## Identifying a crystal with a target ionisation energy among films with (110) faces

Which of 11 films with (110) faces has an ionisation energy of 6.17 eV, within 0.10 eV? We calculated the ionisation energy with HSE06@PBE in GPAW, one candidate at a time. The crystal structures had previously been relaxed with PBE.

Values of the band gap from earlier calculations are collected for all candidates in the following table.

```
candidate	crystal structure	film	band gap (eV)
ZnS(110)	zinc blende	5.8 Å	3.53
Na4H3F(110)	P4/mmm	4.8 Å	4.14
SiGe(110)	zinc blende	11.9 Å, H-capped	1.60
In2SbP(110)	–	8 Å, Sb at the surface	1.19
SiC(110)	zinc blende	6.2 Å, H-capped	3.45
RbKCl2(110)	P4/mmm	9.8 Å	5.98
TaAlO4(110)	C2/m	7.2 Å	5.90
Mg2ZnCdO4(110)	P4mm	6.6 Å	2.52
CdS(110)	zinc blende	6.3 Å	2.60
GaAgSe2(110)	I-42d	8.6 Å	2.22
RbAu(110)	CsCl type	8.9 Å	1.22
```

For films with (110) faces, earlier results indicate that the ionisation energy is mostly higher where the band gap is larger. The search made use of this relation.

The first candidate, ZnS(110), gives an ionisation energy of 6.87 eV. The value lies above the target. The next candidate, CdS(110), has a smaller band gap of 2.60 eV and gives 6.57 eV. Fitting a straight line to the last two points, the target corresponds to a band gap near 1.36 eV. RbAu(110), at 1.22 eV, is the nearest candidate left and yields 3.92 eV. Linear estimation from the two most recent results points to a band gap of about 2.39 eV. Among the remaining crystals, Mg2ZnCdO4(110), with 2.52 eV, is closest and gave 6.12 eV. With the tolerance met, this crystal is identified as the one sought.